At what biaxial strain in the (100) plane does the strain normal to the plane of Zn3Ni3AuPt (P-4m2) reach −0.96 %, within 0.20 %? We answer this with PBE calculations in GPAW 26.7.0. The calculations can be done at -1.6, -0.8, +0.8 and +1.6 %. No other settings are available.

The first run, at −0.8 %, gives 1.04 %. The last value was too high. Since a crystal that is stretched in a plane usually gets thinner across it, the right move is toward +1.6 %. The result there is −2.16 %. From the last two runs, a linear estimate puts the target at about +0.70 %. We take +0.8 %, the closest available. It gives −1.07 %. Good, that is within the tolerance. No more runs are needed.